## On the pressure at which BiSbTe3 (P2/m) attains a set volume per atom

For BiSbTe3 (P2/m), the pressure is varied until the volume per atom equals 33.653 Å³ within 0.080 Å³. All runs use r2SCAN+D4 in VASP 6.6.1. Calculations are possible at 0, 0.5, 1 and 1.5 GPa and at no other setting.

At 0 GPa, the first result is 34.227 Å³. The value so far is too high. Since pressure lowers the volume per atom, 0.5 GPa was run next. It gave 33.626 Å³.

The target of 33.653 Å³ is met within the tolerance. The search is complete after two runs. For exactly 33.653 Å³, interpolation gives about 0.478 GPa.